# Minimum direct gap of TiSi2O6 (C2) as a function of biaxial strain in the (001) plane

The aim is to establish the biaxial strain in the (001) plane for which the minimum direct gap of TiSi2O6 (C2) lies within 0.01 eV of 4.26 eV. To this end, runs at several settings were made with PBE in VASP. It should be understood that results can be obtained solely at -3, -2, -1 and 0 %.

Starting at 0 %, one obtains 4.20 eV. A value that is too low at the extreme setting used first confines the search to one side. Accordingly, the next run is made at -2 % and gives 4.26 eV. This value lies within the tolerance, so no further runs are needed.